This section finds the biaxial strain in the (010) plane giving Al2GaIn2P5 (Cm) a density of 3.83 g/cm³, within 0.01 g/cm³, using WC calculations in SIESTA. Calculations are available only at -3, -2, -1 and 0 %.

The first run, at -3 %, gives 3.88 g/cm³. Value so far: too high. Physically, stretching a crystal usually lowers its density. The search therefore moves to -1 %, with the result 3.78 g/cm³. The last two runs, joined by a straight line, give an estimate of -2.0 %. At -2 %, the nearest setting available, the result is 3.83 g/cm³. This is within the tolerance, and the search ends.

Table of runs, in the order performed:

| strain (%) | density (g/cm³) |
|---|---|
| -3 | 3.88 |
| -1 | 3.78 |
| -2 | 3.83 |